Of 8 crystals of space group P6/mmm, I want the one whose Young's modulus is 582.6 GPa, within 20.0 GPa. Calculations with r2SCAN in the unnamed code are done for one candidate at a time.

For each candidate, the table below lists the volume per atom from earlier calculations.

| candidate | volume per atom (Å³) |
|---|---|
| HfB2 | 9.88 |
| TaB2 | 9.11 |
| TiB2 | 8.51 |
| LaH2F | 17.61 |
| TaSi2 | 14.47 |
| NaAu2 | 19.02 |
| Sc | 24.65 |
| ZrB2 | 10.29 |

Among crystals of space group P6/mmm, the volume per atom and the Young's modulus have mostly moved in opposite directions in earlier results: where the volume per atom is larger, the Young's modulus is usually lower. The search uses this as a guide.

1. I start with TaSi2, which gives 144.7 GPa.
2. Below target. The next choice is TiB2, with a smaller volume per atom of 8.51 Å³, giving 599.9 GPa.

This is the crystal that was looked for, so the search ends here.